Target: a density of 5.26 g/cm³ for AlIn3As4 (P-43m), within 0.01 g/cm³. The setting varied is share of As replaced by Sb, and each run is carried out with PBEsol in VASP. Runs are possible at 0, 25, 50, 75 and 100 % and at no other setting.

A first calculation at 75 % returns 5.34 g/cm³.

This is too high, and one run does not show which way to go, so a second run is made at 25 %. It gives 5.26 g/cm³. This meets the target of 5.26 g/cm³ within the tolerance, which concludes the search.